**Finding the biaxial strain in the (0001) plane that gives ScAlBi2O6 (R3) the wanted density**

Here we search for the biaxial strain in the (0001) plane that gives ScAlBi2O6 (R3) a density of 7.400 g/cm³, within 0.020 g/cm³. Each run is a calculation with PBE in VASP 6.6.1. For this question, the runs are limited to 0, +1, +2 and +3 %. Other settings cannot be computed here.

The first run, at 0 %, gives 7.628 g/cm³. So far the value is too high. Here some physics helps: stretching a crystal usually lowers its density. Following that, we try +1 % and get 7.514 g/cm³. The linear estimate from the last two runs is about +2.0 %. The closest setting we can use is +2 %, which gives 7.396 g/cm³. This falls within the tolerance, so the search is finished.